Which biaxial strain in the (001) plane puts the minimum direct gap of Zr3HfO8 (P1) at 4.564 eV, within 0.004 eV? Calculations with r2SCAN in VASP 6.6.1 settle it. Runs are only available at -0.75, 0, +0.75 and +1.5 %.

The first run, at 0 %, gives 4.591 eV. Too high, but one run can't show which way to move. A second run at +1.5 %: 4.521 eV. Drawing a straight line through the last two results gives about +0.58 %. At +0.75 %, the closest setting, the result is 4.566 eV. This is within the tolerance, and the search is done.